Using RPBE in GPAW 26.7.0, the electron affinity is calculated for one candidate after another, in order to find which of 13 films that contain oxygen reaches 4.46 eV within 0.10 eV. The structures entering these calculations were taken from an earlier relaxation with PBEsol. Earlier calculations provide the band gap for every candidate, as shown below.

| candidate | crystal structure | film | band gap (eV) |
|---|---|---|---|
| TaNO(100) | C2/m | 18.6 Å | 2.09 |
| Ti2SeO3(001) | – | 9 Å, Se at the surface | 1.60 |
| AlInCu2O4(010) | C2/m | 6.1 Å | 0.48 |
| Sr2ZrTiO6(100) | I4/m | 11.2 Å | 2.97 |
| HfO2(001) | rutile | 8.0 Å | 3.15 |
| ZrO2(001) | P4_2/mnm | 9.7 Å | 3.87 |
| Ta2O5(010) | Cmmm | 19.5 Å | 0.77 |
| HfTiO4(010) | P2_12_12 | 7.6 Å | 2.57 |
| TiGeO4(010) | Cmmm | 12.9 Å | 1.45 |
| Al3InO6(100) | – | 12 Å, In at the surface | 3.23 |
| Zr3Se2O4(100) | – | 8 Å, Se at the surface | 1.94 |
| SiO2(100) | Pna2_1 | 10.2 Å | 2.44 |
| Ga3InO6(100) | – | 12 Å, In at the surface | 2.23 |

The choice is guided by earlier results for films that contain oxygen: where the band gap is larger, the electron affinity mostly takes a smaller value. For HfO2(001), the first candidate, the calculation gives 1.87 eV. The value is too low. Taking Ta2O5(010) next, whose band gap is 0.77 eV and thus smaller, gives 4.70 eV. The result lies above the target. The next choice is therefore TiGeO4(010), whose band gap of 1.45 eV is larger. Its result is 6.17 eV. The value for TiGeO4(010) departs from the target, contrary to expectation from the band gap. Other factors evidently play a part. The search proceeds. To lower the result, the search moves to a larger band gap: Sr2ZrTiO6(100), with 2.97 eV, gives 3.06 eV. A straight line through the last two results puts the target at a band gap of about 2.29 eV. Of the crystals left, Ga3InO6(100) comes nearest, with 2.23 eV. It gives 4.49 eV. As this agrees with the target value of 4.46 eV within the tolerance, this crystal is the one sought.